### Search for a target defect formation energy among point defects in crystals that contain nitrogen

For 12 point defects in crystals that contain nitrogen, the question is which one reaches a defect formation energy of 3.271 eV within 0.300 eV. One candidate after another is calculated with PBEsol, using Quantum ESPRESSO. For each candidate, the outward shift of the neighbours is known from earlier calculations and is given here.

```json
[
  {"candidate": "ScAlInN3", "crystal structure": "P3m1", "defect": "In-on-Sc antisite, cell of 24 atoms", "mean outward shift of neighbours (Å)": 0.045},
  {"candidate": "Zr3HfC3N", "crystal structure": "R3m", "defect": "Hf-on-Zr antisite (site 1 of 3), cell of 32 atoms", "mean outward shift of neighbours (Å)": -0.013},
  {"candidate": "Ta2Mo2CN3", "crystal structure": "P3m1", "defect": "Mo vacancy (site 2 of 2), cell of 31 atoms", "mean outward shift of neighbours (Å)": 0.041},
  {"candidate": "TiMoN", "crystal structure": "P3m1", "defect": "N vacancy, cell of 26 atoms", "mean outward shift of neighbours (Å)": 0.064},
  {"candidate": "TaNbN2", "crystal structure": "Imm2", "defect": "Ta vacancy, cell of 35 atoms", "mean outward shift of neighbours (Å)": 0.109},
  {"candidate": "HfTi2N3", "crystal structure": "P-3m1", "defect": "Ti-on-Hf antisite, cell of 24 atoms", "mean outward shift of neighbours (Å)": -0.033},
  {"candidate": "VMo3N4", "crystal structure": "P-3m1", "defect": "Mo-on-V antisite, cell of 32 atoms", "mean outward shift of neighbours (Å)": 0.043},
  {"candidate": "B3PN2", "crystal structure": "P3m1", "defect": "B vacancy (next to 3 N), cell of 23 atoms", "mean outward shift of neighbours (Å)": 0.154},
  {"candidate": "Zr2SN2", "crystal structure": "P6_3/mmc", "defect": "N vacancy, cell of 29 atoms", "mean outward shift of neighbours (Å)": 0.053},
  {"candidate": "Y2Sc2InN5", "crystal structure": "Cm", "defect": "In-on-Sc antisite (site 1 of 2), cell of 30 atoms", "mean outward shift of neighbours (Å)": 0.073},
  {"candidate": "GaN", "crystal structure": "wurtzite", "defect": "Ga vacancy, cell of 35 atoms", "mean outward shift of neighbours (Å)": 0.180},
  {"candidate": "Si3N4", "crystal structure": "P31c", "defect": "Si vacancy (site 1 of 2), cell of 27 atoms", "mean outward shift of neighbours (Å)": 0.472}
]
```

Among point defects in crystals that contain nitrogen, a larger outward shift of the neighbours has mostly gone with a higher defect formation energy in earlier results. The choice of candidate follows this.

First in line is the Ga vacancy in GaN. Its calculated defect formation energy is 7.563 eV.

Since the result exceeds the target, the next candidate is the Hf-on-Zr antisite in Zr3HfC3N, with a smaller outward shift of the neighbours of -0.013 Å. Its result is -0.156 eV.

A straight line through the last two results places the target at an outward shift of the neighbours of about 0.073 Å. Of the remaining candidates, the In-on-Sc antisite in Y2Sc2InN5 comes closest (0.073 Å), and it gives 4.370 eV.

According to a linear estimate from the last two results, the target corresponds to an outward shift of the neighbours of about 0.052 Å. The nearest remaining candidate is the N vacancy in Zr2SN2, at 0.053 Å, which yields 3.005 eV.

In total four runs were needed to find the crystal that was looked for.